This entry documents a search for the biaxial strain in the (010) plane at which La2TaSbO8 (Cm) attains a minimum direct gap of 4.02 eV (tolerance 0.01 eV), using r2SCAN in the unnamed code. Structural relaxation was carried out separately, with PBEsol, before the properties were computed. Results exist for the settings -1, 0, +1 and +2 % only. Intermediate settings were not computed.

The first run, at 0 %, gives 4.09 eV. As the result exceeds the target and its dependence is not yet known, a further run is made at +1 %. It gives 4.06 eV. On a straight line through the last two results, the target lies at approximately +2.3 %. At +2 %, the closest available setting, the value is 4.02 eV. The result is close enough to 4.02 eV, so no further runs are needed. The search took three runs.